Searching crystals of space group Imm2 that contain phosphorus for a wanted band gap

The goal is to find, among 10 crystals of space group Imm2 that contain phosphorus, one with a band gap of 1.5 eV to within 0.1 eV. We compute the band gap candidate by candidate, using LDA in CP2K. Just so it's clear where the structures come from, they had been relaxed with r2SCAN beforehand, not with the method used for these values. Already known for each candidate is its mean atomic mass, shown below.

```json
[
  {"candidate": "Al2Ga3P5", "mean atomic mass (u)": 42},
  {"candidate": "Ga5As3P2", "mean atomic mass (u)": 64},
  {"candidate": "In3AsP2", "mean atomic mass (u)": 80},
  {"candidate": "In5Sb3P2", "mean atomic mass (u)": 100},
  {"candidate": "Al2InP3", "mean atomic mass (u)": 44},
  {"candidate": "In3As2P", "mean atomic mass (u)": 88},
  {"candidate": "In3SbAsP", "mean atomic mass (u)": 95},
  {"candidate": "Al2Ga2InP5", "mean atomic mass (u)": 46},
  {"candidate": "Ga2In3P5", "mean atomic mass (u)": 64},
  {"candidate": "In5AsP3N", "mean atomic mass (u)": 76}
]
```

Earlier results for crystals of space group Imm2 that contain phosphorus show that those with a higher mean atomic mass mostly have a smaller band gap, so we use that to choose. The search opens with In5Sb3P2, with a band gap of 0.0 eV. The result lies below the target. The next candidate therefore has a lower mean atomic mass, namely Al2Ga2InP5 at 46 u, and gives 1.3 eV. Below the target. Next is Al2Ga3P5, whose mean atomic mass is lower at 42 u, giving 1.5 eV. So this is the crystal we were looking for.